This search looks for a density of 11.3 g/cm³, within 0.2 g/cm³, among 9 crystals of three elements, calculating one candidate at a time with LDA in SIESTA 5.4.2.

Each candidate's mean atomic mass is known in advance and listed below.

```
candidate         mean atomic mass (u)
HfTiS4 (P-3m1)                   59.10
HfNb3Si4 (Pm)                    71.19
Pb3P2O8 (R-3m)                   62.43
CuAuSn2 (Pmma)                  124.48
CoNiRu2 (P3m1)                   79.94
NiPtSi2 (Pmn2_1)                 77.49
Co2NiSi6 (P-3m1)                 38.34
PdPtSi (P-62m)                  109.86
Mo4Se5S3 (P3m1)                  72.90
```

The choice draws on earlier results for crystals of three elements: there, a higher mean atomic mass usually comes with a higher density.

1. First calculated is Co2NiSi6: 5.1 g/cm³.
2. The value falls short of the target, which points to a higher mean atomic mass. PdPtSi, with 109.86 u, gives 13.1 g/cm³.
3. Above the target. Next is NiPtSi2, whose mean atomic mass is lower at 77.49 u, giving 9.7 g/cm³.
4. A higher mean atomic mass should raise the result, so CoNiRu2 (79.94 u) follows and gives 11.3 g/cm³.

This crystal is the one sought, and the search ends.